We sought the biaxial strain in the (0001) plane at which the mean nearest-neighbour distance of TcN (NiAs type) reached 2.163 Å to within 0.001 Å, using PBE calculations in VASP 6.6.1. The search was limited to the settings for which runs were possible, namely -1.2, 0, +1.2 and +2.4 %.

The first run, at 0 %, gave 2.153 Å. The result so far was too low. It is known that stretching a crystal usually moves its atoms apart, so +1.2 % was chosen next and gave 2.156 Å. The previous step fell short, so +2.4 %, further along, came next. It gave 2.162 Å. At +2.4 %, with 2.162 Å, the target of 2.163 Å was met. The search took three runs.